# What biaxial strain in the (001) plane gives LuNbSi2O8 (I-4m2) the mean nearest-neighbour distance we are after

The question was at which biaxial strain in the (001) plane the mean nearest-neighbour distance of LuNbSi2O8 (I-4m2) reaches 1.737 Å, to within 0.002 Å. I've tried to answer it with PBE calculations in CP2K. Bear in mind that the only settings available for runs are -3, -1.5, 0, +1.5 and +3 %.

At 0 %, the starting point, the result was 1.727 Å. Because stretching a crystal usually moves its atoms apart, a value that is too low tells you which side of the range to search. I therefore went to +3 % and got 1.746 Å. Fitting a straight line to the last two runs points to about +1.6 %. The run at +1.5 %, as close to that as the settings allow, gave 1.738 Å. That falls within the tolerance, so no further runs were needed.